At which share of In replaced by Al does the mean nearest-neighbour distance of GaIn2Te2S2 (Pm) reach 2.5161 Å, give or take 0.0070 Å? Calculations with PBE in the unnamed code can answer that. Results can be obtained for 0, 25, 50, 75 and 100 % and nothing in between.

At 25 %, the first calculation comes out at 2.5940 Å. That lies above the target. To see which way to go, a second run is made at 75 %, and it gives 2.5128 Å. With this result inside the tolerance, the search is complete after two runs.